**A screen of crystals of three elements for a given maximum zone-centre phonon frequency without LO shift**

The aim is to find, among 12 crystals of three elements, one with a maximum zone-centre phonon frequency without LO shift of 358.37 cm⁻¹ (tolerance 30.00 cm⁻¹). Candidates are calculated one by one using MACE-MPA-0+D3(BJ) in MACE 0.3.16.

For each candidate, the mean nearest-neighbour distance is already known from earlier calculations and is given here.

```json
[
  {"candidate": "AlTlSb2", "structure": "P-4m2", "mean nearest-neighbour distance (Å)": 2.73},
  {"candidate": "Ga2SbP", "structure": "P-4m2", "mean nearest-neighbour distance (Å)": 2.45},
  {"candidate": "Sc3In2N5", "structure": "R-3m", "mean nearest-neighbour distance (Å)": 2.26},
  {"candidate": "YGa2N3", "structure": "P3m1", "mean nearest-neighbour distance (Å)": 2.01},
  {"candidate": "Al2SnO5", "structure": "Pnma", "mean nearest-neighbour distance (Å)": 1.81},
  {"candidate": "GaIn3Sb4", "structure": "Pm", "mean nearest-neighbour distance (Å)": 2.74},
  {"candidate": "HfVO4", "structure": "P-4m2", "mean nearest-neighbour distance (Å)": 1.99},
  {"candidate": "Bi4Te3S3", "structure": "P2/m", "mean nearest-neighbour distance (Å)": 2.87},
  {"candidate": "ZrTiS4", "structure": "P-3m1", "mean nearest-neighbour distance (Å)": 2.49},
  {"candidate": "CoAgO2", "structure": "R-3m", "mean nearest-neighbour distance (Å)": 2.10},
  {"candidate": "AlIn3O6", "structure": "R3", "mean nearest-neighbour distance (Å)": 2.00},
  {"candidate": "TiVO4", "structure": "P2_1/m", "mean nearest-neighbour distance (Å)": 1.82}
]
```

For crystals of three elements, earlier results link a larger mean nearest-neighbour distance to a lower maximum zone-centre phonon frequency without LO shift in most cases, so candidates were chosen with this in mind.

1. The search begins with HfVO4, whose maximum zone-centre phonon frequency without LO shift comes out at 649.95 cm⁻¹.
2. To bring the value down, a candidate with a larger mean nearest-neighbour distance is needed. Ga2SbP, whose mean nearest-neighbour distance is 2.45 Å, gives 334.59 cm⁻¹.

The search ends with this crystal, whose result is within the tolerance.